**Finding the strain along [100] under uniaxial stress at which ScInCdO4 (Imma) reaches a target mean nearest-neighbour distance**

This section seeks the strain along [100] under uniaxial stress that brings the mean nearest-neighbour distance of ScInCdO4 (Imma) to 2.1598 Å, within 0.0006 Å. The calculations are done with MACE-MPA-0 in MACE 0.3.16. Only the settings -3, -1.5, 0, +1.5 and +3 % were available for the runs.

Starting at 0 %, the calculation gives 2.1671 Å. It is known that stretching a crystal usually moves its atoms apart. With the present value too high, the next run therefore uses −1.5 %, which yields 2.1633 Å. Drawing a straight line through the last two results puts the target at about −2.9 %, so the next run is at −3 %, the nearest setting available. It gives 2.1600 Å. Here the tolerance is met, and the search stops after three runs in total.